Among 12 sheets that contain aluminium, we look for a band gap of 3.0 eV, to within 0.1 eV, running PBEsol in VASP 6.6.1 for one candidate after another.

Known values of the mean nearest-neighbour distance, from earlier calculations, for each candidate:

| candidate | mean nearest-neighbour distance (Å) |
|---|---|
| Al6Te3Se2S | 2.506 |
| BeAl2S4 | 2.234 |
| Al2GaIn3S6 | 2.411 |
| Al3GaIn2Te2Se4 | 2.525 |
| VAlTe2Se2 | 2.543 |
| AlGa7Te4Se4 | 2.495 |
| CaAl2S4 | 2.292 |
| MgAl2S4 | 2.263 |
| AlPS4 | 2.103 |
| AlN | 1.798 |
| AlSb | 2.790 |
| Al7GaTe4Se4 | 2.539 |

Guiding the choice is a trend from earlier results for sheets that contain aluminium: those with a larger mean nearest-neighbour distance mostly have a smaller band gap. Starting with AlGa7Te4Se4 gives 1.2 eV. That is too low, so a crystal with a smaller mean nearest-neighbour distance is next: AlPS4, whose mean nearest-neighbour distance is 2.103 Å. It gives 2.1 eV. Too low. Turning to a smaller mean nearest-neighbour distance, the next candidate is AlN (1.798 Å), which gives 3.0 eV. That matches the target of 3.0 eV, so this is the crystal the search was looking for. Total: three runs.